Workflow record: volume per atom of KGaSe2 (I-42d) controlled by biaxial strain in the (001) plane

At which biaxial strain in the (001) plane would the volume per atom of KGaSe2 (I-42d) come to 28.474 Å³, within 0.020 Å³? This was determined by PBEsol calculations in GPAW. The workflow allowed runs at 0, +0.8, +1.6 and +2.4 % and at no other settings.

Starting at 0 %, the calculated value was 28.383 Å³.

The run left the value too low. As stretching a crystal usually gives it more volume, the setting was moved to +0.8 %, and the result was 28.466 Å³.

With the result within the tolerance around the target of 28.474 Å³, the search was complete after two runs.